Among 9 crystals that contain tantalum, which one has a reflectance at 589 nm of 19.09 %, within 2.00 %? I find out with SCAN calculations in VASP, one crystal at a time. Before starting, I list the band gap of the candidates, which earlier calculations have already provided.

```
candidate	structure	band gap (eV)
Ta7Ag	Im-3m	0.00
TaP	I4_1md	0.00
Ta2PbBi2O9	I4/mmm	2.07
TaAg3	P4/mmm	0.00
TaAg	CsCl type	0.00
Zr2TiTaN2	Amm2	0.00
ScTaSn2O6	Fm-3m	2.20
BaTa2Bi2O9	I4/mmm	2.45
LaTaSn2O6	Fm-3m	1.51
```

I choose the candidates using a trend from earlier results: among crystals that contain tantalum, the reflectance at 589 nm is mostly lower where the band gap is larger.

Starting with TaAg3, I find 58.92 %. Since the value is too high, I move to BaTa2Bi2O9, whose band gap is larger at 2.45 eV. The result is 18.54 %. This is the crystal I was looking for, so the search ends after two runs.